**Selection of a crystal of prescribed Debye temperature from elemental crystals**

Objective: one of 8 elemental crystals with a Debye temperature of 477.21 K, to within 7.00 K. Method: vdW-DF-C09 in SIESTA, one candidate per run.

For each candidate, the mean nearest-neighbour distance is available from earlier calculations and is given in the table below.

| candidate | mean nearest-neighbour distance (Å) |
|---|---|
| Co (fcc) | 2.4534 |
| Si (Ia-3) | 2.3586 |
| Fe (bcc) | 2.4216 |
| Rh (fcc) | 2.6794 |
| Si (Cmcm) | 2.3601 |
| Pd (fcc) | 2.7386 |
| Ir (fcc) | 2.7171 |
| Si (R-3) | 2.3806 |

Earlier results for elemental crystals show that a larger mean nearest-neighbour distance mostly accompanies a lower Debye temperature. This trend guides the choice of candidates.

1. For Si (R-3), the first candidate, the calculated Debye temperature is 620.70 K.
2. This is above the target, so the next candidate has a larger mean nearest-neighbour distance: Rh, with a mean nearest-neighbour distance of 2.6794 Å. It gives 509.21 K.
3. The next candidate, Pd, has a larger mean nearest-neighbour distance of 2.7386 Å, chosen because the last result was too high. Its result is 287.94 K.
4. Linear estimate: mean nearest-neighbour distance of about 2.6880 Å. Among the remaining candidates, Ir (2.7171 Å) is nearest and yields 433.63 K.

The search ends without a match. Based on the results so far and the rule guiding the search, the sought crystal should have a mean nearest-neighbour distance between 2.6794 Å and 2.7171 Å, but none of the untried candidates falls in this range. The closest result is that of Rh, with 509.21 K.